**Which of the crystals of space group P-4m2 has the wanted bulk modulus**

Goal: a bulk modulus of 38.69 GPa, with a tolerance of 3.00 GPa. Candidates: 10 crystals of space group P-4m2. Method: AM05 in VASP 6.6.1, one crystal per run.

Known from earlier calculations, the volume per atom values of the candidates are as follows.

| candidate | volume per atom (Å³) |
|---|---|
| B2SbAs | 15.703 |
| Mg2SeS | 24.513 |
| HgCdTe2 | 34.881 |
| GaInAs2 | 25.529 |
| InAlN2 | 12.773 |
| Hg2SeS | 27.507 |
| Zn2SeS | 20.939 |
| NaLi2AgSe2 | 20.871 |
| Zn2SO | 15.284 |
| Cd2SeS | 26.743 |

Among crystals of space group P-4m2, those with a larger volume per atom mostly have a lower bulk modulus, according to earlier results. The choice follows that.

1. First up: Cd2SeS. Result: 54.04 GPa.
2. The last result is above the target, so the search moves to a larger volume per atom. Hg2SeS, with 27.507 Å³, gives 52.06 GPa.
3. To bring the value down, the next candidate has a larger volume per atom: HgCdTe2 (34.881 Å³). It returns 38.69 GPa.

The search ends here, after three runs. This crystal is the one sought.